The task is to find, among 9 crystals that contain magnesium, a crystal whose band gap is 1.8 eV within 0.2 eV. I run PBE+D3(BJ) in VASP 6.6.1 for one candidate after another.

Before starting, I list the formation energy of the candidates, which earlier calculations have already provided.

```
candidate      structure  formation energy (eV/atom)
Mg8Se3S5            P3m1                      -1.392
MgSnN2               R3m                      -0.358
Mg2Br3Cl            P2/m                      -1.795
MgCdSnO3            P4mm                      -1.498
CaMgPBr              R3m                      -1.384
MgCuPI               R3m                      -0.425
MgH2O2             P-3m1                      -1.810
MgAlGaS4             R3m                      -1.016
Sr2MgFe2Sb2O8     I4/mmm                      -1.784
```

Among crystals that contain magnesium, earlier results show that a higher formation energy mostly comes with a smaller band gap. So I use the formation energy to decide which candidate to try.

I begin the search with MgCuPI and obtain 0.0 eV. Since the value is too low, I move to CaMgPBr, whose formation energy is lower at -1.384 eV/atom. The result is 1.9 eV. With this result I have found the crystal I was looking for.